Which of 8 crystals of two elements has a density of states near the Fermi level of 0.297 states/eV per atom, within 0.010 states/eV per atom? The search answers this by calculating one candidate at a time with TPSS in VASP 6.6.1. The crystal structures had been relaxed with r2SCAN+D3(BJ) before these calculations. Each candidate appears below with its known mean atomic mass.

```
candidate	structure	mean atomic mass (u)
Bi3Se4	R-3m	134.7
Ca2N	R-3m	31.4
Ba2N	R-3m	96.2
WSe3	ReO3 type	105.2
CuSe	rock salt	71.3
Sr2N	R-3m	63.1
Mo2N	R-3m	68.6
CuSe	P4/nmm	71.3
```

The choice of candidates is guided by earlier results. For crystals of two elements, those with a higher mean atomic mass mostly have a higher density of states near the Fermi level.

1. A first calculation for WSe3 yields a density of states near the Fermi level of 0.725 states/eV per atom.
2. This result is too high. A crystal with a lower mean atomic mass is therefore next. This is Ca2N, with a mean atomic mass of 31.4 u. It gives 0.301 states/eV per atom.

The result matches the target of 0.297 states/eV per atom within the tolerance. The search ends with this crystal.